## Finding a target formation energy among crystals of 5 elements

Among 11 crystals of 5 elements, one with a formation energy of -2.8926 eV/atom, within 0.1000 eV/atom, was sought. Each candidate was calculated in turn with vdW-DF-C09 in SIESTA.

Values of the mean nearest-neighbour distance were available from earlier calculations for all candidates. They are collected in the table below.

| candidate | mean nearest-neighbour distance (Å) |
|---|---|
| AlGaIn2SbAs3 (Cm) | 2.5425 |
| AlGaIn2Sb3As (Cm) | 2.6544 |
| Al8CoCuRh2Ru4 (Cmmm) | 2.5449 |
| ZnCu2GeTe2Se2 (P1) | 2.4677 |
| CaZrSnPbO6 (F-43m) | 2.2213 |
| SrTiSnPbO6 (P4/mmm) | 2.1486 |
| Al8CoNiRh2Ru4 (Cmmm) | 2.5447 |
| ZnAg2GeTe2Se2 (P1) | 2.5541 |
| SrCaZnWO6 (Pc) | 2.0383 |
| Ca3LaTaAl3O12 (Amm2) | 2.0111 |
| Ti4NbW2MoSi8 (Amm2) | 2.5903 |

Earlier results for crystals of 5 elements showed that those with a larger mean nearest-neighbour distance mostly had a higher formation energy. This guided the choice of candidates. Ti4NbW2MoSi8 was taken as the first candidate. Its formation energy was -0.4055 eV/atom. This was too high, so a crystal with a smaller mean nearest-neighbour distance came next: SrTiSnPbO6, with a mean nearest-neighbour distance of 2.1486 Å. It gave -2.5286 eV/atom. From the last two results, a straight line pointed to a mean nearest-neighbour distance of about 2.0729 Å. The remaining crystal closest to this was SrCaZnWO6, with 2.0383 Å. Its result was -2.8909 eV/atom. This crystal met the target of -2.8926 eV/atom and was therefore the one sought.